### The strain along [1-100] under uniaxial stress at which Si7Ge5 (P3m1) reaches a desired volume per atom

To find where the volume per atom of Si7Ge5 (P3m1) comes to 21.299 Å³, within 0.020 Å³, we vary the strain along [1-100] under uniaxial stress and calculate each setting with Tersoff in LAMMPS. Each candidate setting must come from this list: -2, -1, 0, +1 and +2 %.

Starting at 0 %, we get 21.061 Å³.

So far the result is too low, and physics points the way: stretching a crystal usually gives it more volume. The search therefore tries +2 % and obtains 21.293 Å³.

That is within the tolerance, so the search stops here.